**Finding the share of Zr replaced by W that gives ZrSi (Pnma) a set density of states near the Fermi level**

SIESTA 5.4.2 calculations with BLYP guide the search. The target is a density of states near the Fermi level of 0.511 states/eV per atom for ZrSi (Pnma), within 0.010 states/eV per atom. We vary the share of Zr replaced by W. Before these calculations we relax all structures with PBEsol. Our data set gives results at 0, 6.25, 12.5 and 25 % only.

At 0 % the calculation gives 0.311 states/eV per atom. With the first run placed at the extreme end of the range and its result too low, the search could only move in one direction. 6.25 % was therefore tried next, giving 0.340 states/eV per atom. The change helps, but too little. The next run goes further, to 12.5 %, and yields 0.391 states/eV per atom. A straight line through the last two runs reaches the target at about 27.2 %. The nearest available setting is 25 %. It gives 0.512 states/eV per atom. This is close enough. We end the search here.